Among 13 crystals that contain zinc, we look for one with a formation energy of -1.37 eV/atom, to within 0.10 eV/atom. Calculations use LDA in SIESTA 5.4.2, one candidate per run. The table below lists the volume per atom for each candidate, taken from earlier calculations.

| candidate | structure | volume per atom (Å³) |
|---|---|---|
| Zn2Ga2Se5 | P-3m1 | 19.30 |
| Zn2PBr | P3m1 | 22.28 |
| ZnCdSiO4 | Imma | 10.63 |
| ZnRh | CsCl type | 12.77 |
| Zn2CoO3 | Imm2 | 11.20 |
| Zn4TeSe2S | Cm | 22.64 |
| ZnPt | NiAs type | 15.81 |
| Hf4ZnSn | C2/m | 19.43 |
| Mg3ZnO4 | C2/m | 9.20 |
| Zn5Te3Se2 | I-4m2 | 25.62 |
| ZnPbTe2 | P-4m2 | 35.90 |
| MgZr4ZnO10 | Amm2 | 13.16 |
| MgZnHgS3 | P3m1 | 21.95 |

Earlier results for crystals that contain zinc point to a trend. A larger volume per atom mostly comes with a higher formation energy, so we pick candidates accordingly.

For Zn5Te3Se2, the first crystal calculated, the formation energy is -0.34 eV/atom. The value is above the target. A smaller volume per atom is therefore sought, and Hf4ZnSn (19.43 Å³) is calculated next, giving -0.25 eV/atom. Contrary to the rule of thumb, Hf4ZnSn takes us further from the target. The volume per atom is clearly not the only factor, and we continue. To bring the value down, the next candidate is Zn2CoO3, with a smaller volume per atom, namely 11.20 Å³. Its result is -1.38 eV/atom. That matches the target within the tolerance. This crystal is the one we were looking for.